Among 14 crystals of space group P4/nmm, a crystal with a maximum lasting d-shell moment of 0.891 μB within 0.100 μB is sought. The maximum lasting d-shell moment is obtained for one candidate after another from PBEsol+DMFT calculations in w2dynamics 1.1.5 on the bands of Quantum ESPRESSO 7.5. The geometries were taken from an earlier relaxation with r2SCAN. The DMFT results are for the paramagnetic state at 600 K.

The following table summarises the maximum instantaneous d-shell moment of the candidates, taken from earlier calculations.

| candidate | max. instantaneous moment of a d shell (μB) |
|---|---|
| TaCrN | 1.873 |
| Sr2FeCuSO3 | 4.679 |
| TaVSi | 1.991 |
| Cr4GaIn | 2.359 |
| CrWSbO | 3.731 |
| TiTaN | 1.458 |
| CrWPO | 3.524 |
| VAu | 2.069 |
| HfTiSi | 1.653 |
| TiVC | 1.907 |
| CrWAsO | 3.626 |
| PtRh | 1.310 |
| TiTa | 1.662 |
| TiCuW | 1.619 |

Within crystals of space group P4/nmm, earlier results show a larger maximum lasting d-shell moment for most of those with a larger maximum instantaneous d-shell moment. This serves as a guide in choosing among the candidates. For CrWAsO, the first candidate, the calculated maximum lasting d-shell moment is 3.494 μB. With the result too high, a candidate with a smaller maximum instantaneous d-shell moment is selected, namely TaVSi at 1.991 μB. It yields 0.509 μB. The linear estimate based on the last two results corresponds to a maximum instantaneous d-shell moment of approximately 2.200 μB. The next candidate is therefore VAu, with 2.069 μB, which gives 0.749 μB. Since the result falls short of the target, the next candidate should have a larger maximum instantaneous d-shell moment. This is Cr4GaIn (2.359 μB), which gives 0.952 μB. This is the crystal in question, and no further candidates are examined.